I wanted one of 15 crystals of three elements with a minimum direct gap of 3.784 eV, within 0.100 eV. The candidates were calculated one by one with PBE+D3 in SIESTA. The structures themselves come from an earlier relaxation with PBEsol, not with the method used here. Known mean atomic mass for all candidates:

| candidate | mean atomic mass (u) |
|---|---|
| ZnSnO3 (R32) | 46.42 |
| Mg5ZnO6 (C2/m) | 23.57 |
| Zn5Te4Se (Imm2) | 91.63 |
| AlInO3 (P6_3/mmc) | 37.96 |
| Al3InO6 (R3) | 29.18 |
| KSbO3 (R-3) | 41.77 |
| Lu2ZnO4 (I4/mmm) | 68.47 |
| K2Si2O5 (I4_1/a) | 23.82 |
| Lu2MgS4 (I-42d) | 71.78 |
| AlGa2P3 (I-4m2) | 43.23 |
| Sr2SnO4 (I4/mmm) | 51.14 |
| AlGaO3 (R3) | 28.94 |
| MgZnO2 (P4/mmm) | 30.42 |
| GaAlSb2 (P3m1) | 85.06 |
| Zn5Se2S3 (R3m) | 58.10 |

Earlier results for crystals of three elements show that a higher mean atomic mass mostly goes with a smaller minimum direct gap, so that's a useful guide for picking the next candidate. The first candidate is Sr2SnO4, and its minimum direct gap comes out at 3.187 eV. Too low. Moving to a lower mean atomic mass, the next candidate is AlInO3 (37.96 u), which gives 2.651 eV. AlInO3 went in the opposite direction to what the mean atomic mass suggested, so the mean atomic mass is only a rough guide. Since the result is below the target, I picked a crystal with a lower mean atomic mass, K2Si2O5 with 23.82 u, and got 4.630 eV. A straight line through the last two results puts the target at a mean atomic mass of about 29.86 u. Of the candidates left, MgZnO2 is closest (30.42 u), and it gives 2.927 eV. The linear estimate from the last two results is a mean atomic mass of about 27.10 u. AlGaO3 comes closest among those left, with 28.94 u, and gives 4.024 eV. Too high. Moving to a higher mean atomic mass, the next candidate is Al3InO6 (29.18 u), which gives 3.810 eV. This crystal fits 3.784 eV, which means the search is over after six runs.